The question is at which share of Ta replaced by Sn the lattice parameter a of Ta2O5 (Cmmm) reaches 3.8486 Å, within 0.0020 Å. I answered it with r2SCAN calculations in the unnamed plane-wave code. The only settings I can do runs at are 0, 8.33, 12.5 and 25 %.

I started at 0 % and got 3.8383 Å. A run at one limit of the range gave a value that is too low. The search can only move inward from there. Next comes 12.5 %, with a result of 3.8535 Å. A straight line through the last two runs reaches the target at about 8.5 %. The nearest setting I can use is 8.33 %, which gives 3.8488 Å. That is within the tolerance, so I stopped there.